This search looks for the share of Al replaced by Fe that gives AlCo (CsCl type) a density of 8.239 g/cm³ ± 0.100 g/cm³. The runs are made with PBE in Quantum ESPRESSO. Results can be obtained at 0, 33.3, 66.7 and 100 % only.

A first calculation at 66.7 % yields 7.526 g/cm³. This is below the target. To learn which way to go, a second run is made at 0 %. It gives 6.148 g/cm³. The last step went the wrong way. The next run is on the other side, at 100 %. It gives 8.264 g/cm³. This meets the target of 8.239 g/cm³. The search took three runs.